## Search over biaxial strain in the (10-10) plane for the density of Si3GeSnC3 (P3m1)

Goal: find the biaxial strain in the (10-10) plane at which the density of Si3GeSnC3 (P3m1) reaches 4.657 g/cm³, within 0.004 g/cm³. Calculated with CHGNet 0.3.0 in the chgnet package. We can compute at -0.75, 0, +0.75 and +1.5 % and at no other settings.

Run 1, at 0 %, gives 4.630 g/cm³.

-0.75 % is next, because stretching a crystal usually lowers its density and the value so far is too low. It gives 4.656 g/cm³.

This meets the target of 4.657 g/cm³. Done after two runs.